## A crystal with the wanted change in volume per atom among silver-doped crystals

We go through 11 silver-doped crystals one at a time, computing the change in volume per atom with PBEsol in VASP, until one lands within 0.10 % of 1.72 %. Below, the table gives each candidate with its distance to the site's neighbours from earlier calculations.

| candidate | crystal structure | defect | mean distance to neighbours (Å) |
|---|---|---|---|
| Pt5Rh3 | I4/mmm | Ag-doped, cell of 32 atoms | 2.749 |
| In | fcc | Ag-doped, cell of 27 atoms | 3.225 |
| FeRh | CsCl type | Ag-doped, cell of 32 atoms | 2.613 |
| Au | fcc | Ag-doped, cell of 27 atoms | 2.877 |
| NiPd2PtSi2 | P-4m2 | Ag-doped, cell of 24 atoms | 2.672 |
| PdPtSi | I-4m2 | Ag-doped, cell of 24 atoms | 2.535 |
| MgGaAu | P-62m | Ag-doped, cell of 27 atoms | 2.735 |
| Cd5TeSe4 | Imm2 | Ag-doped, cell of 30 atoms | 2.591 |
| MgTe | I4/mmm | Ag-doped, +1.5% biaxial strain in the (001) plane, cell of 32 atoms | 2.980 |
| CuPt | R-3m | Ag-doped, cell of 32 atoms | 2.686 |
| Ba2LaTaCu2O8 | P4/mmm | Ag-doped, cell of 28 atoms | 2.104 |

Within silver-doped crystals, earlier results show that a larger distance to the site's neighbours mostly means a smaller change in volume per atom. The search relies on this rule for these crystals only.

We begin the search at Ag-doped FeRh, which yields 0.61 %. We need a higher value and turn to Ag-doped Ba2LaTaCu2O8, with a smaller distance to the site's neighbours of 2.104 Å. It returns 1.94 %. Above target, so a larger distance to the site's neighbours is next: Ag-doped PdPtSi (2.535 Å) gives 0.90 %. End of search: three runs give no match. Going by the rule and the results, the wanted crystal needs a distance to the site's neighbours from 2.104 Å to 2.535 Å. The remaining candidates all lie outside that window, and Ag-doped Ba2LaTaCu2O8 comes closest with 1.94 %.